For ZrTi2Pb3O9 (Cmmm), the pressure is sought at which the mean nearest-neighbour distance comes to 2.071 Å, with a tolerance of 0.001 Å. The runs are r2SCAN+rVV10 calculations performed in the unnamed code. The set of settings at which runs are possible is limited to 0, 2, 4, 6 and 8 GPa.

Starting at 0 GPa, the calculation returns 2.087 Å. The current value is too high. It is known that pressure usually brings the atoms closer together. The search therefore moves to 4 GPa, which yields 2.079 Å. A linear estimate from the last two runs gives about 8.0 GPa. Since 8 GPa is the nearest available setting, it is used next, yielding 2.071 Å. This value meets the target of 2.071 Å within the tolerance, and no further run is needed.